This record addresses the following question: which of 11 crystals of space group R3m that contain selenium has a minimum direct gap of 1.123 eV, within 0.050 eV? The minimum direct gap is calculated for one candidate at a time with PBE in VASP.

Each candidate's formation energy has already been calculated. The values are given in the table below.

```
candidate     formation energy (eV/atom)
MgGeSeS                            −0.73
Cd7Se5S2                           −0.62
MgZn4Se4S                          −0.82
ZnPb3Te3Se                         −0.33
Mg3PbTe2Se2                        −0.85
Cd5SeS4                            −0.63
YTlSeS                             −1.45
Zn6CdTe5Se2                        −0.50
Zn3Cd2Te3Se2                       −0.51
MgPb4Te2Se3                        −0.59
NaBiSeS                            −0.74
```

The choice of candidate is guided by earlier results for crystals of space group R3m that contain selenium: where the formation energy is higher, the minimum direct gap is mostly smaller.

The first candidate is NaBiSeS, with a minimum direct gap of 1.478 eV. As the result exceeds the target, the next candidate should have a higher formation energy. Cd7Se5S2, with −0.62 eV/atom, yields 0.510 eV. The straight line through the two most recent results reaches the target at a formation energy of about −0.70 eV/atom. MgGeSeS, whose formation energy of −0.73 eV/atom is nearest, yields 1.159 eV. With this result the target of 1.123 eV is met within the tolerance, and this crystal is therefore the answer.